# Adjustment of the band gap of SiGeO4 (Cmmm) by variation of the strain along [100] under uniaxial stress

Sought is the strain along [100] under uniaxial stress at which SiGeO4 (Cmmm) has a band gap of 3.11 eV (within 0.01 eV). Calculations with PBEsol in the unnamed code are used for this. No settings other than -2.4, -1.2, 0, +1.2 and +2.4 % are accessible for the runs.

A first run at 0 % gives 3.05 eV. Too low a value is found, but one run does not show the direction. A second run at +1.2 % gives 2.99 eV. From a straight line through the last two results, the target is expected near -1.2 %. The run is made at -1.2 % and gives 3.11 eV. Since the tolerance is satisfied, the search stops at this point, after three runs.